# Progress on adjusting biaxial strain in the (0001) plane to bring the strain normal to the plane of MoSe2 (P6_3/mmc) to a target value

The question for MoSe2 (P6_3/mmc) is at which biaxial strain in the (0001) plane its strain normal to the plane reaches -1.099 %, within 0.100 %. We answer it with PET-OMat-S+D3(BJ) calculations in UPET 0.3.1. Only the settings -3, -1.5, +1.5 and +3 % are available for runs.

Our first calculation was done at +3 %. It gives -1.496 %.

Our current value was too low. Physics helps here: a crystal that is stretched in a plane usually gets thinner across it. That fixes the side of the next setting, -1.5 %, and the run there gave 0.831 %.

The target is now bracketed by -1.5 % and +3 %. A run at +1.5 %, in between, gives -0.775 %.

We stopped here with no setting inside the tolerance. The results for +1.5 % and +3 %, two neighbouring settings, lie on either side of -1.099 %. The closest is +1.5 % with -0.775 %, and a straight line between the two points reaches the target near +2.2 %.